Finding a crystal with a given electron affinity among films with (100) faces

The question here is which of 11 films with (100) faces has an electron affinity of 3.352 eV, within 0.100 eV. The electron affinity is calculated with HISS in the unnamed plane-wave code, one candidate at a time. All crystal structures were first relaxed with HSE06, and the calculations were then done on those structures. The band gap of each candidate is known from earlier calculations and is listed below.

| candidate | crystal structure | film | band gap (eV) |
|---|---|---|---|
| SrB2C2(100) | I4/mcm | 10.8 Å | 2.05 |
| Cd2SiSnP4(100) | I-4 | 11.5 Å | 1.71 |
| InAg2BS4(100) | I-4 | 13.9 Å | 2.78 |
| Sr2TiO4(100) | I4/mmm | 9.7 Å | 4.02 |
| Zn2GaNO2(100) | Cmc2_1 | 14.4 Å | 3.59 |
| BaY2NiO5(100) | Immm | 5.6 Å | 3.66 |
| Ag3AsS4(100) | Pmn2_1 | 15.5 Å | 2.69 |
| Pb3O4(100) | Pbam | 13.6 Å | 2.69 |
| Sn2Te5(100) | C2/m | 5.8 Å | 1.72 |
| Cd3Hg2SeS4(100) | I-4m2 | 4.2 Å | 2.62 |
| TaZn2N3(100) | Cmc2_1 | 14.6 Å | 3.98 |

We rely on a trend seen in earlier results for films with (100) faces. Those with a larger band gap mostly have a smaller electron affinity.

The search begins with SrB2C2(100), and the result is 2.936 eV.

Too low. Moving to a smaller band gap, the search takes Cd2SiSnP4(100), at 1.71 eV, which returns 3.875 eV.

From a linear estimate based on the last two results, the target should lie at a band gap of roughly 1.90 eV. We take Sn2Te5(100), whose band gap of 1.72 eV is nearest, and get 3.437 eV.

This crystal meets the target of 3.352 eV, and the search stops after three runs.